### Selecting from crystals of space group I-42d by band gap

Here the question is which of 10 crystals of space group I-42d reaches a band gap of 3.1 eV, within 0.1 eV. The candidates are calculated with TM in VASP, one at a time.

Each candidate's mean nearest-neighbour distance has been calculated before, and the values are summarised below.

```
candidate  mean nearest-neighbour distance (Å)
CaSiAs2                                   2.49
MgSiAs2                                   2.41
LiInS2                                    2.42
ZnGeP2                                    2.33
ZnGeSb2                                   2.62
GeS2                                      2.23
SrSiAs2                                   2.54
SiS2                                      2.14
GaAuTe2                                   2.66
GaAgTe2                                   2.66
```

In earlier results for crystals of space group I-42d, the mean nearest-neighbour distance and the band gap have mostly moved in opposite directions, so that a larger mean nearest-neighbour distance usually means a smaller band gap. We follow this pattern when choosing the next candidate.

1. We begin with GeS2. Its band gap comes out as 2.6 eV.
2. As the value falls short of the target, a crystal with a smaller mean nearest-neighbour distance is chosen next. This is SiS2, at 2.14 Å, and the result is 3.0 eV.

This crystal therefore meets the target, and the search stops after two runs.